Adjusting biaxial strain in the (001) plane to reach a specified mean nearest-neighbour distance in MnFe2Ni7Pd2 (P4mm)

The aim is to find the biaxial strain in the (001) plane at which MnFe2Ni7Pd2 (P4mm) has a mean nearest-neighbour distance of 2.4912 Å, within 0.0002 Å. Each run is a PBEsol calculation in VASP. No settings other than -1, 0, +1 and +2 % can be run.

The first run, at +1 %, gives 2.4906 Å. The current value is too low. Since stretching a crystal usually moves its atoms apart, the next run uses +2 %, which gives 2.4911 Å. That meets the target of 2.4912 Å. Search complete.